We want to find the thickness of a film with (11-20) faces at which Ga2AsP (R3m) has an ionisation energy of 5.59 eV, within 0.01 eV. To find it, we use calculations with r2SCAN, carried out in the unnamed plane-wave code. Before these calculations, the structures had been relaxed with another method, LDA. Calculations are available only at the following settings: 3.9, 5.8, 7.8 and 9.7 Å.

A first run at 9.7 Å yields 5.32 eV. Since the first run already sat at one end of the range of settings and its value was too low, the remaining candidates all lie on one side of it. Of these, 7.8 Å comes next, and it gives 5.37 eV. We are closer now, though not yet there, so we go on in the same direction to 5.8 Å. This gives 5.39 eV. The last step went the right way but not far enough, so the next run is at 3.9 Å, further on. It gives 5.59 eV. This lies close enough to the target, and we stop here.